# Screening crystals that contain bismuth by volume per atom

The target is a volume per atom of 12.2 Å³ with a tolerance of 0.8 Å³, among 11 crystals that contain bismuth. Calculations use LDA in CP2K 2026.2, one candidate at a time. The mean atomic mass of each candidate is known in advance and given below.

| candidate | structure | mean atomic mass (u) |
|---|---|---|
| BiSbS2 | P3m1 | 98.72 |
| Bi6Te5Se | P3m1 | 164.24 |
| ScBiTeSe2 | R3m | 107.90 |
| CuBiSeO | P4/nmm | 91.87 |
| Al3BiO6 | R3 | 38.59 |
| Al3Bi2As | P3m1 | 95.64 |
| BiSbTeSe2 | Cm | 123.26 |
| Ge2BiSbSe5 | Cm | 96.76 |
| Cs2AgBiBr6 | P4/mmm | 106.21 |
| BiAs3Te5Se | Cm | 115.07 |
| Sc6InBiN8 | C2/m | 44.10 |

Among crystals that contain bismuth, a higher mean atomic mass has mostly gone with a larger volume per atom in earlier results, and the search uses this.

We begin with Cs2AgBiBr6. Its volume per atom comes out as 34.5 Å³.

The result lies above the target. A crystal with a lower mean atomic mass comes next, Al3BiO6 (38.59 u), and gives 9.8 Å³.

A straight line through the two latest results reaches the target at a mean atomic mass near 45.16 u. Sc6InBiN8 has the closest mean atomic mass of the remaining crystals, 44.10 u, and yields 11.7 Å³.

The result meets the target, so this crystal ends the search.